The goal here is to find the share of P replaced by As at which Fe2P (P-62m) has a mean nearest-neighbour distance of 2.3022 Å, within 0.0020 Å. We answer this with PBE, using GPAW 26.7.0. Keep in mind that the settings are fixed in advance. Only 0, 33.3, 66.7 and 100 % can be used.

We start at 100 %. This gives 2.3757 Å.

The first run used a setting at one end of the range, and its value came out too high. Only settings on one side remain, so the next run uses 33.3 %. It gives 2.3032 Å. Since this is close enough to 2.3022 Å, the search is complete.